Among 11 crystals of space group P4/mmm, we look for one whose Young's modulus equals 241.8 GPa within 6.0 GPa. UPET calculates the Young's modulus at the PET-OMAD-S level for one candidate at a time. Earlier calculations supply the mean nearest-neighbour distance for every candidate. The table collects these values.

```
candidate   mean nearest-neighbour distance (Å)
In2Pt8Bi                                 2.8061
Al3Cu                                    2.6422
CrMoO6                                   1.8248
WSO2                                     2.0093
ZnPd                                     2.6256
Al2NiRh                                  2.5352
GaAlAs2                                  2.6362
In2Pt8P                                  2.6294
TiZnIr2                                  2.6281
NaLiAl2Se4                               2.6051
Cu2AgPd                                  2.6367
```

Within crystals of space group P4/mmm, a larger mean nearest-neighbour distance mostly means a lower Young's modulus, as earlier results show. This trend steers the selection.

The first calculation, for CrMoO6, returns a Young's modulus of 293.7 GPa. The result exceeds the target. We move to a larger mean nearest-neighbour distance and take WSO2 (2.0093 Å), which yields 242.0 GPa. This crystal satisfies the target of 241.8 GPa within the tolerance, and the search closes after two runs.